Which of these 14 crystals that contain niobium has a volume per atom of 13.214 Å³, within 0.500 Å³? We calculate the volume per atom one candidate at a time with PBE in VASP 6.6.1. The table gives the known mean atomic mass of each candidate.

```json
[
  {"candidate": "NaNbO2", "structure": "P-6m2", "mean atomic mass (u)": 37},
  {"candidate": "LiNbO2", "structure": "P3m1", "mean atomic mass (u)": 33},
  {"candidate": "Nb2CO", "structure": "P3m1", "mean atomic mass (u)": 53},
  {"candidate": "HfNb3O8", "structure": "C222", "mean atomic mass (u)": 49},
  {"candidate": "TiNbGe2", "structure": "Cmmm", "mean atomic mass (u)": 72},
  {"candidate": "TaNbMo", "structure": "I4mm", "mean atomic mass (u)": 123},
  {"candidate": "NbCu3Se4", "structure": "P-43m", "mean atomic mass (u)": 75},
  {"candidate": "LaYNb2O8", "structure": "C2", "mean atomic mass (u)": 45},
  {"candidate": "Ti2NbVO8", "structure": "Pmmm", "mean atomic mass (u)": 31},
  {"candidate": "HfNb3N4", "structure": "C2/m", "mean atomic mass (u)": 64},
  {"candidate": "ZrTiNb2Si4", "structure": "Pmmn", "mean atomic mass (u)": 55},
  {"candidate": "NbV6Fe6C8", "structure": "P6/m", "mean atomic mass (u)": 40},
  {"candidate": "NbMnAs2", "structure": "P-3m1", "mean atomic mass (u)": 74},
  {"candidate": "TaNbTe5", "structure": "Pm", "mean atomic mass (u)": 130}
]
```

In earlier results for crystals that contain niobium, those with a higher mean atomic mass have tended to show a larger volume per atom, and we use that to choose the next candidate. First up is LiNbO2, with a volume per atom of 10.211 Å³. The result is below the target, so the next pick has a higher mean atomic mass. That is LaYNb2O8, with 45 u, and it gives 13.415 Å³. That matches the target of 13.214 Å³, so this crystal is our answer and the search is done.